Target: volume per atom of Au2Pb (cubic Laves) equal to 21.45 Å³, tolerance 0.02 Å³. Variable: biaxial strain in the (001) plane. Method: r2SCAN. Program: VASP 6.6.1. Runs are available only at the following settings: -2, -1, 0, +1 and +2 %.

First run: setting 0 %, result 21.70 Å³. As stretching a crystal usually gives it more volume, a value that is too high indicates on which side to continue. The next run uses -1 % and yields 21.53 Å³. The change was in the right direction but too small. Continuing to -2 % gives 21.46 Å³. This value lies within the tolerance around the target of 21.45 Å³, so the search stops here.